### Finding a crystal with a chosen minimum optical phonon frequency among crystals of space group P2/c

The task is to find, among 10 crystals of space group P2/c, one whose minimum optical phonon frequency is 120.28 cm⁻¹ to within 3.00 cm⁻¹. Each candidate is calculated in turn with PBEsol in VASP.

To guide the search, we use the mean atomic mass of each candidate, which is already available:

| candidate | mean atomic mass (u) |
|---|---|
| YTaS4 | 66.35 |
| TaInO4 | 59.96 |
| ZnWS4 | 62.91 |
| TaAlO4 | 45.32 |
| LiLuF4 | 42.98 |
| ZnOsO4 | 53.27 |
| ScNbO4 | 33.64 |
| YTaO4 | 55.64 |
| ZrTiO4 | 33.85 |
| YTaSe4 | 97.62 |

Among crystals of space group P2/c, a higher mean atomic mass mostly goes with a lower minimum optical phonon frequency, according to earlier results. This helps us choose the next candidate.

1. For the first candidate, YTaSe4, we obtain a minimum optical phonon frequency of 42.72 cm⁻¹.
2. The result is below the target. The next candidate should have a lower mean atomic mass, so we take YTaO4 (55.64 u) and obtain 119.70 cm⁻¹.

We have found the crystal we were looking for, which ends the search.